This example searches among 11 point defects in crystals that contain antimony. The goal is a change in volume per atom of 2.529 %, within 0.100 %. Each run calculates one candidate with MACE-MPA-0+D3(BJ) in MACE. Earlier calculations give the distance to the site's neighbours of each candidate. They are listed below.

| candidate | crystal structure | defect | mean distance to neighbours (Å) |
|---|---|---|---|
| BiSbTe2S | R3m | Br-doped, cell of 35 atoms | 3.1309 |
| SbSeI | Pnma | 25% Te | 2.9636 |
| BiSb3Te5S | R3m | As-doped, cell of 40 atoms | 2.7699 |
| AlGaBiSb | R3m | Si-doped, cell of 28 atoms | 2.4222 |
| GaSb | zinc blende | 6.25% Ta | 2.6728 |
| GaHgSbTe | R3m | 25% Se | 2.6773 |
| BiSbTe2Se | R3m | I-doped, cell of 30 atoms | 3.2002 |
| YPtSb | half-Heusler | Hf-doped, cell of 24 atoms | 2.6752 |
| Bi2Sb2Te5S | Cm | Pb-doped, cell of 30 atoms | 3.1817 |
| Al4In4Sb5As3 | P3m1 | 8.33% Hg | 2.6817 |
| GaAlSb2 | P-4m2 | Si-doped, cell of 32 atoms | 2.6096 |

For point defects in crystals that contain antimony, earlier results link the two properties: a larger distance to the site's neighbours mostly comes with a larger change in volume per atom. This tells us which candidate to try.

Start with Hf-doped YPtSb. Its change in volume per atom is -1.095 %. This is too low. So we pick a crystal with a larger distance to the site's neighbours: I-doped BiSbTe2Se, with 3.2002 Å. It gives 2.522 %. The search ends here, since this crystal is the one we looked for.